The goal is a density of 6.433 g/cm³ for YAuS2 (P3m1), give or take 0.040 g/cm³. The question is what share of S replaced by Se gets there. We use PBE calculations in the unnamed plane-wave code to find out. Runs were possible at a fixed set of settings only. These were 0, 16.7, 66.7, 83.3 and 100 %.

A first calculation at 0 % gives 5.886 g/cm³. With 66.7 %, the value is 6.421 g/cm³. This setting comes next because the first run, at one end of the range, gave a value that was too low. Only one side was left to try. The target is reached, and the search ends after two runs.